**Searching among crystals of space group P-3m1 for a crystal with a chosen density**

Calculations at the PBEsol level in the unnamed plane-wave code are used here to find, one by one, which of 13 crystals of space group P-3m1 has a density of 7.92 g/cm³, within 0.30 g/cm³.

Known values of mean atomic mass for the candidates are collected below.

| candidate | mean atomic mass (u) |
|---|---|
| Mg2SiO4 | 20 |
| Ti4In2BO | 56 |
| Mg2SnO4 | 33 |
| LaIn2N3 | 68 |
| GaAg9Sn2 | 106 |
| SrCa3Nb2O9 | 36 |
| Mg3Bi2 | 98 |
| TaNbPb2S4 | 102 |
| Hf2TiC3 | 73 |
| Hf2TiCN2 | 74 |
| Mg2GeO4 | 26 |
| CrMoP2 | 52 |
| LaYMn2O6 | 43 |

The choice of candidates draws on earlier results for crystals of space group P-3m1, in which those with a higher mean atomic mass mostly show a higher density.

The search begins with Mg3Bi2, which gives 5.91 g/cm³. The value lies below the target. A candidate with a higher mean atomic mass is needed. GaAg9Sn2, at 106 u, gives 10.03 g/cm³. From the last two results, a straight line points to a mean atomic mass of about 102 u. Closest to that is TaNbPb2S4, with 102 u, which gives 7.98 g/cm³. With this result the crystal that was looked for has been found.